The task is to find the pressure at which the density of Ba2CdWO6 (Fm-3m) reaches 7.642 g/cm³, within 0.030 g/cm³. This is determined by calculations with PBEsol in VASP 6.6.1. Permitted settings for the runs: 0, 3, 6 and 12 GPa.

At 3 GPa, the calculated value is 7.816 g/cm³.

Given that the present value is too high and that pressure raises the density, the appropriate next setting is 0 GPa. It gives 7.653 g/cm³. This is within the tolerance, and the search ends.